### Screening crystals that contain iridium for a chosen density

Among 11 crystals that contain iridium, we seek one whose density is 12.8 g/cm³, to within 0.4 g/cm³. Each candidate is calculated in turn with PBE, using VASP.

Each candidate's mean atomic mass is known already, and the table below lists it.

| candidate | structure | mean atomic mass (u) |
|---|---|---|
| Al4NiCu2Ir | Cmmm | 60.74 |
| GaIr3 | P6_3/mmc | 161.60 |
| Rh3Ir | Pmm2 | 125.24 |
| Co2PdIrGe4 | Pm | 88.38 |
| Co3Ir | Cmc2_1 | 92.25 |
| CoIr | P4/nmm | 125.58 |
| Pt2Ir2SiGe | P3m1 | 145.89 |
| FeIr3 | Cu3Au type | 158.13 |
| IrWO5 | Amm2 | 65.15 |
| Al4NiCu2Ir | Pmmm | 60.74 |
| CoIrSi2 | Pmc2_1 | 76.83 |

The choice is guided by a tendency seen in earlier results for crystals that contain iridium: a higher mean atomic mass mostly goes with a higher density.

The first candidate is GaIr3. Its density comes out as 18.4 g/cm³. Too high a value calls for a lower mean atomic mass. The next candidate is Rh3Ir, at 125.24 u, and it yields 14.6 g/cm³. The result exceeds the target. We therefore turn to Co3Ir, whose mean atomic mass is lower at 92.25 u, and obtain 12.8 g/cm³. The result matches the target of 12.8 g/cm³ within the tolerance, so this is the crystal we were looking for.